Finding the strain along [0001] under uniaxial stress at which ScTe (P6_3/mmc) reaches a target mean nearest-neighbour distance

At which strain along [0001] under uniaxial stress does the mean nearest-neighbour distance of ScTe (P6_3/mmc) reach 2.926 Å, within 0.001 Å? Calculations with r2SCAN in VASP 6.6.1 are used to find it. The available settings are 0, +1, +2 and +3 %, and runs at any other setting are not possible.

A first calculation at 0 % yields 2.922 Å. The result so far is too low, and stretching a crystal usually moves its atoms apart. This points to +2 %. Result: 2.930 Å. The last two results, joined by a straight line, reach the target at about +1.0 %. At +1 %, the nearest available setting, the result is 2.926 Å. This is within the tolerance, and the search ends after three runs.